The target is a density of 3.6 g/cm³, within 0.2 g/cm³, among 13 crystals that contain antimony. Each candidate is calculated separately with r2SCAN in VASP 6.6.1. The candidates and their known mean atomic mass are as follows:

```
candidate       structure  mean atomic mass (u)
Al2InBSb4            P3m1                  83.3
Al3GaSbAs2P            Pm                  56.7
AlGaSbAs             Pmm2                  73.3
Mg6PdSb              Amm2                  46.8
LaAl2GaSb4             Cm                  93.7
LiAuSb       half-Heusler                 108.6
Cd2Si2Sb3As            C2                  90.1
In6SbN5                Cm                  73.4
InAlSb2              P3m1                  96.3
AlIn7Sb2As6            Pm                  95.2
AlIn2Sb2P           I-4m2                  88.5
NbFeSb       half-Heusler                  90.2
CaFeSbF            P4/nmm                  59.2
```

For crystals that contain antimony, earlier results link a higher mean atomic mass to a higher density in most cases, which guides the choice of candidate.

For AlIn7Sb2As6, the first candidate, the density is 5.4 g/cm³.

The value is too high, so In6SbN5 is tried next for its lower mean atomic mass of 73.4 u. It gives 6.7 g/cm³.

The result for In6SbN5 moved away from the target, against the rule of thumb, so the mean atomic mass is not all that counts. The search goes on. To bring the value down I take Mg6PdSb, whose mean atomic mass of 46.8 u is lower. It yields 3.7 g/cm³.

This is the crystal that was looked for, and the search ends.